For 12 crystals of two elements, the density is computed candidate by candidate with PBEsol in the unnamed plane-wave code until one reaches 22.3 g/cm³ within 0.4 g/cm³. The following table lists the known mean atomic mass of each candidate.

```
candidate    structure  mean atomic mass (u)
NiPd              C2/m                  82.6
AgBr          wurtzite                  93.9
Pd2Ge            P-62m                  95.2
GeTe         NiAs type                 100.1
SrSi2           P4_332                  47.9
Ir4W              I4/m                 190.5
TiO2          fluorite                  26.6
NaAu2      cubic Laves                 139.0
Ag3Au         P6_3/mmc                 130.1
Si3C2             R-3m                  21.7
GeSn              C2/m                  95.7
TaGe       zinc blende                 126.8
```

Candidates are ordered using a trend found earlier for crystals of two elements, in which a higher mean atomic mass mostly goes with a higher density. Initial candidate: SrSi2, with 3.5 g/cm³. The value falls short of the target. Ir4W, whose mean atomic mass is higher at 190.5 u, is calculated next. It gives 22.1 g/cm³. This crystal meets the criterion. The search ends after two runs.